### Matching a target longitudinal speed of sound within crystals that contain cobalt

The study searches 15 crystals that contain cobalt for one with a longitudinal speed of sound of 7.401 km/s, within 0.100 km/s. We compute the longitudinal speed of sound for one candidate after another, using PBEsol in VASP 6.6.1. For every candidate, we know the mean atomic mass in advance, as the table shows.

| candidate | structure | mean atomic mass (u) |
|---|---|---|
| CoSbS | P2_13 | 70.92 |
| TiAlCoPt | Pmmm | 82.22 |
| MnCoS | half-Heusler | 48.64 |
| Na2LiCo3O6 | C2/m | 27.14 |
| CoNiMo2 | Pmmm | 77.38 |
| CoRh2 | fluorite | 88.25 |
| Na3In2CoO6 | C2/m | 37.79 |
| CoNiPd | I4mm | 74.68 |
| Al3CoNiRu | P4mm | 49.94 |
| Al2CoRu | P4/mmm | 53.49 |
| In3CoNi2 | Cmmm | 86.80 |
| AlCoCu | I4mm | 49.82 |
| ScZrCo4Si4 | Cmmm | 48.43 |
| TiAlCo2 | P4/mmm | 48.18 |
| Fe2CoNi | Pmmm | 57.33 |

Earlier work on crystals that contain cobalt shows the longitudinal speed of sound mostly falling as the mean atomic mass rises, so candidates with a higher mean atomic mass are expected to have a lower longitudinal speed of sound.

We begin with Al3CoNiRu, which gives 7.052 km/s. The value falls short, so we move to Na3In2CoO6, with a lower mean atomic mass of 37.79 u. It returns 5.928 km/s. The result for Na3In2CoO6 moves away from the target, against the rule of thumb, so the mean atomic mass is not all that counts. The search goes on. Since the value lies below the target, we choose a lower mean atomic mass and calculate Na2LiCo3O6 (27.14 u), which gives 7.375 km/s. This crystal meets 7.401 km/s, and the search concludes.